Which of these 16 crystals that contain antimony reaches a volume per atom of 17.3 Å³, to within 0.8 Å³? Candidates were calculated one by one, MACE-MPA-0 in MACE. Candidates with their known mean atomic mass:

```
candidate     structure  mean atomic mass (u)
BaCd2Sb2          P-3m1                   121
AlGa2InSb4         Pmm2                    96
In4Sb3N           P-4m2                   105
Ga4SbP3           P-43m                    62
Bi7Sb               R3m                   198
TaSbN2O            Fmmm                    69
ScTaSbP           P-6m2                    95
SiSb12O20           I23                    55
Al5Sb3As2         I-4m2                    65
In8SbAsP6            Cm                    81
Ga4InSb2As3          Cm                    86
Na4BiSb3Se8        R-3m                    81
Li3SbO4          I4/mmm                    26
AlSbAsP              Cm                    64
Al2In2BiSbP2         Pm                    85
AlB2Sb2P           P3m1                    54
```

Earlier results for crystals that contain antimony show that those with a higher mean atomic mass mostly have a larger volume per atom. That guides the choice here. First candidate: Ga4InSb2As3, with a volume per atom of 27.3 Å³. Too high, so next a crystal with a lower mean atomic mass: Li3SbO4 (26 u), which gives 9.6 Å³. A linear estimate through the last two runs gives about 52 u in mean atomic mass. The closest candidate not yet run is AlB2Sb2P, at 54 u. It gives 18.6 Å³. Nothing found. Going by the data collected and the rule the search follows, the window for mean atomic mass is 26 u to 54 u, and no remaining candidate sits inside it. The nearest value came from AlB2Sb2P: 18.6 Å³.